### Finding the strain along [111] under uniaxial stress at which BaTiO3 (cubic perovskite) reaches a target volume per atom

The question addressed here is which strain along [111] under uniaxial stress brings the volume per atom of BaTiO3 (cubic perovskite) to 12.79 Å³, to within 0.02 Å³, and it is answered by a series of PET-MAD-S 1.6 calculations with UPET. Runs are available at -1, 0, +1 and +2 % and at no other setting.

The search opens with a run at 0 %, which gives 12.74 Å³. As the current result is too low and stretching a crystal usually gives it more volume, the search continues on the side this indicates, with +1 %. That run gives 12.82 Å³. No available setting meets the tolerance. The target of 12.79 Å³ lies between the results for the neighbouring settings 0 % and +1 %, but neither comes close enough. The closer of the two is +1 %, with 12.82 Å³, and a straight line between the two results reaches the target at about +0.6 %.